## Searching crystals of two elements for a target density

Using MS-PBEl in VASP 6.6.1, we calculate the density of 12 crystals of two elements one after another until one reaches 7.5 g/cm³ within 0.5 g/cm³. We list the known mean atomic mass of all candidates below.

| candidate | structure | mean atomic mass (u) |
|---|---|---|
| CuAu3 | Pmm2 | 163.61 |
| HfN | NiAs type | 96.25 |
| AlPt | CsCl type | 111.03 |
| ZnS | zinc blende | 48.72 |
| BAs | zinc blende | 42.87 |
| Si5Sn7 | Pm | 80.95 |
| AlPd4 | I4/m | 90.53 |
| RuMo | P-3m1 | 98.51 |
| Pd3Si2 | P-3m1 | 75.09 |
| AlCu4 | I4/m | 56.23 |
| Mn2P | I4/mcm | 46.95 |
| AgAu3 | Pmm2 | 174.69 |

We rely on earlier results for crystals of two elements, in which a higher mean atomic mass mostly accompanies a higher density, to select among the candidates. The first candidate, RuMo, gives 11.2 g/cm³. Since the result is too high, the next candidate has a lower mean atomic mass. For Pd3Si2 (75.09 u), we obtain 8.4 g/cm³. A linear estimate from the last two points suggests a mean atomic mass near 67.56 u. The closest remaining candidate is AlCu4, at 56.23 u, giving 7.8 g/cm³. This crystal meets the requirement, and no further candidates need checking.